Which of these 10 films with (11-20) faces has an ionisation energy of 6.3 eV, to within 0.1 eV? We work through them one at a time with PBE in SIESTA. Before these calculations, all structures had been relaxed with PBEsol.

Earlier calculations give the band gap for each candidate, as listed below.

| candidate | crystal structure | film | band gap (eV) |
|---|---|---|---|
| Ga3As2P(11-20) | P3m1 | 5.9 Å | 0.28 |
| ScGaN2(11-20) | P3m1 | 5.0 Å | 1.60 |
| Al2GaP2N(11-20) | P3m1 | 3.6 Å | 1.81 |
| Ge3C(11-20) | R3m | 3.6 Å | 0.48 |
| NaNbO3(11-20) | R3c | 11.0 Å | 2.48 |
| AlH3(11-20) | R-3c | 4.4 Å | 3.05 |
| Si2GeSn(11-20) | R3m | 6.1 Å, H-capped | 1.49 |
| ScP(11-20) | P6_3/mmc | 3.7 Å | 0.99 |
| SiC(11-20) | wurtzite | 12.3 Å, H-capped | 2.68 |
| LiNbO3(11-20) | R3c | 10.3 Å | 3.06 |

For films with (11-20) faces, earlier results show an ionisation energy that is mostly higher where the band gap is larger. We let this guide which candidate to try. First up is ScGaN2(11-20), with a result of 4.1 eV. That is too low, so next we take a crystal with a larger band gap: LiNbO3(11-20), whose band gap is 3.06 eV. It gives 6.8 eV. From the two latest results, a straight line gives a band gap of roughly 2.79 eV. Among those left, SiC(11-20) is nearest with 2.68 eV, and its result is 5.0 eV. The linear estimate says a band gap of about 2.95 eV. We pick AlH3(11-20), whose band gap of 3.05 eV is the closest available, and obtain 6.3 eV. That is within the tolerance, so this is the crystal we were looking for.